To find which of 11 crystals of three elements reaches a band gap of 2.40 eV (within 0.10 eV), candidates were run one by one with LDA in GPAW. Earlier calculations give the mean nearest-neighbour distance for every candidate, as listed below.

```
candidate          mean nearest-neighbour distance (Å)
Al3Ni2Ag (P4/mmm)                                 2.50
ZrHfC2 (I4_1/amd)                                 2.30
Mg3ZnO4 (Pm-3m)                                   2.09
Al3InP4 (P-43m)                                   2.38
TiGeO4 (Immm)                                     1.81
TaAlCo6 (P4/mmm)                                  2.45
Li2CN2 (I4/mmm)                                   1.55
RbLaS2 (R-3m)                                     2.97
Si2GeSn (Pmma)                                    2.44
Li2HF (C2/m)                                      1.97
MnCoNi2 (C2/m)                                    2.39
```

Earlier results for crystals of three elements show that those with a larger mean nearest-neighbour distance mostly have a smaller band gap. This guides the choice of candidates.

First up is Al3Ni2Ag, at 0.00 eV.

That is too low, so a crystal with a smaller mean nearest-neighbour distance is next: Li2HF, with a mean nearest-neighbour distance of 1.97 Å. It gives 4.79 eV.

On a linear estimate, the target corresponds to a mean nearest-neighbour distance of about 2.23 Å. Running ZrHfC2, the closest remaining candidate at 2.30 Å, gives 0.00 eV.

From the last two results, a linear estimate calls for a mean nearest-neighbour distance of roughly 2.13 Å. Next is Mg3ZnO4, with 2.09 Å, returning 2.45 eV.

Target of 2.40 eV met. This crystal is the one the search was after.